The strain along [010] under uniaxial stress is varied until the transverse strain of ZrTiTa2Si4 (Pmm2) comes to -0.67 %, within 0.07 %. The runs use MACE-MPA-0 in MACE. A run can be set up at -1.5, -0.75, +0.75 and +1.5 %, but not at any other setting.

A first run at -1.5 % gives 0.68 %. So far the result is too high. It is known that a crystal that is stretched in one direction usually shrinks across it. This points to +0.75 % as the next setting, which gives -0.34 %. By a linear estimate from the last two runs, the target lies at about +1.48 %. The next run uses the nearest setting, +1.5 %, and gives -0.68 %. This result is close enough to the target, so no further run is needed.